Among 13 crystals that contain indium, we looked for a bulk modulus of 78 GPa, within 5 GPa. The bulk modulus was computed with PBEsol in the unnamed plane-wave code for one candidate at a time. We list below the formation energy of each candidate. The values come from earlier calculations.

```
candidate    structure  formation energy (eV/atom)
In6Sb3AsP2        Pmm2                       -0.10
AlGa3In2N6        P3m1                       -0.45
In2Pd           P4/mmm                       -0.37
InAuTe2          I-42d                       -0.17
AlIn5Sb3As3       P3m1                       -0.12
ScZnInO4           R3m                       -2.23
GaInSe3       P6_3/mmc                       -0.37
Sc3In2N5          C2/m                       -1.13
InNiCu2         P4/mmm                       -0.03
GaIn2P3           P3m1                       -0.25
Y4InN5            R-3m                       -1.45
Al2InCu3O6        C2/m                       -1.76
Al3InO6            R-3                       -2.61
```

The choice of candidates followed a trend from earlier results for crystals that contain indium. In these, the bulk modulus mostly falls as the formation energy rises.

For InAuTe2, the first candidate, the bulk modulus is 50 GPa. The result falls short of the target. AlGa3In2N6, with its lower formation energy of -0.45 eV/atom, gives 166 GPa. A straight line through the last two results points to a formation energy near -0.24 eV/atom. The nearest candidate left is GaIn2P3 (-0.25 eV/atom), and it gives 71 GPa. The value is too low. The next candidate, In2Pd, has a lower formation energy of -0.37 eV/atom and gives 81 GPa. Its value matches 78 GPa within the tolerance, so this crystal is the one we looked for.